This search varies the biaxial strain in the (10-10) plane for Y6ScInN8 (R-3m) until its minimum direct gap comes within 0.008 eV of 0.568 eV. Each run uses LDA in CP2K 2026.2. These calculations use structures relaxed earlier with PBEsol. Runs are possible only at -3, -2, -1 and 0 %.

A run at -2 % opens the search with 0.629 eV.

This exceeds the target, but one result cannot say which way to move. A second run at -3 % gives 0.568 eV. The result is close enough to the target of 0.568 eV. The search stops here.